Target in-plane stress for TiN (rock salt): search over the biaxial strain in the (110) plane

This page records a search for the biaxial strain in the (110) plane that gives TiN (rock salt) an in-plane stress of 4.79 GPa, within 0.90 GPa. All runs were made with PBE in CP2K. Only the settings -1.5, -0.75, +0.75 and +1.5 % can be used for the runs.

A first run at +1.5 % gives 8.23 GPa. It is known that more stretching needs more tensile stress. With the current value too high, the search was therefore moved to -0.75 %, which gave -4.51 GPa. The linear estimate from the last two runs is about +0.89 %. At +0.75 %, the closest setting available, 4.24 GPa is obtained. With this, the target of 4.79 GPa is met within the tolerance, and the search is ended.